### Finding the pressure that gives VGe2Sb (P3m1) the wanted lattice parameter c

Here we search for the pressure that gives VGe2Sb (P3m1) a lattice parameter c of 20.0730 Å, within 0.0300 Å. Each run is a calculation with rev-vdW-DF2 in VASP. For this question, the runs are limited to 0, 2, 4 and 6 GPa. Other settings cannot be computed here.

The calculation at 0 GPa comes first and gives 20.5874 Å.

The value so far is too high. Since pressure usually shortens the lattice parameters, the next run uses 2 GPa, and it gives 20.2835 Å.

With a straight line through the two latest results, we expect the target near 3.4 GPa. The nearest setting we have is 4 GPa, and there we get 20.1333 Å.

That was the right direction, but we are still short of the target. Going on to 6 GPa gives 20.0700 Å.

We have hit the target of 20.0730 Å closely enough, so no more runs are needed. In total the search took four runs.